At which strain along [100] under uniaxial stress does the volume per atom of Ta3Si4Ge2 (C2) come to 15.43 Å³, within 0.02 Å³? To answer this, PBE calculations are run in VASP at several settings. Calculations are possible at -2, -1, 0, +1 and +2 %. Settings in between these values are not covered.

The starting point is 0 %, and the result there is 15.24 Å³.
The current result is too low. Since stretching a crystal usually gives it more volume, the next setting is chosen on the side that corrects this, which is +2 %. It gives 15.44 Å³.
The search is complete after two runs, because this value is within the tolerance.
Interpolating the results gives about +1.90 % as the setting where exactly 15.43 Å³ would be reached.